In this part I wanted to find out at which pressure the mean nearest-neighbour distance of TiPtTe4 (P2/m) reaches 2.730 Å, within 0.001 Å. To answer this I ran calculations with rev-vdW-DF2 in VASP 6.6.1. Only 0, 0.5, 1 and 1.5 GPa could be used as settings in my runs.

The first calculation was at 0 GPa, and the result was 2.736 Å. The value so far was too high. Since pressure usually brings the atoms closer together, I moved to 0.5 GPa, which gave 2.733 Å. Using the last two runs for a linear estimate, I expected the target at roughly 1.00 GPa. At 1 GPa, the closest setting I had, the result was 2.730 Å. Because this result is within the tolerance of the target, I did not need any further runs.